Target: a change in volume per atom of −0.582 %, within 0.100 %, among 12 point defects in crystals that contain selenium. Each candidate is calculated in turn with SevenNet-l3i5 in SevenNet.

The table lists the distance to the site's neighbours of the candidates, taken from earlier calculations.

```
candidate	crystal structure	defect	mean distance to neighbours (Å)
Ba3In2SeO5	P4/mmm	Bi-doped, cell of 44 atoms	3.985
MgCd5Te3Se3	P3m1	As-doped, cell of 36 atoms	2.592
Pb2TeSe	C2/m	Al-doped, cell of 36 atoms	2.915
Zn2InCuSe4	I-42m	Ni-doped, cell of 32 atoms	2.353
Mg2ZnSe2S	I-4m2	11.1% As	2.649
Be2GaCuSe4	I-42m	Ag-doped, cell of 32 atoms	2.582
Mg2MnSe3	Immm	Sb-doped, cell of 36 atoms	2.804
Cu2ZnSnSe4	I-4	Hf-doped, cell of 32 atoms	2.546
Mg3Te2Se	I-4m2	6.67% Mn	2.645
CaSe	rock salt	Pb-doped, cell of 32 atoms	3.060
Y2CdSe4	I4_1/amd	As-doped, cell of 28 atoms	2.774
Zn2Hg2SeS3	P3m1	Cl-doped, cell of 32 atoms	2.861
```

Earlier results for point defects in crystals that contain selenium show that those with a larger distance to the site's neighbours mostly have a larger change in volume per atom, which guides the choice.

The first candidate is Al-doped Pb2TeSe, with a change in volume per atom of 0.179 %. Since the value exceeds the target, Mg3Te2Se with 6.67% Mn follows, with a smaller distance to the site's neighbours (2.645 Å) and a result of −0.518 %. This lies within tolerance, so this crystal is the one sought.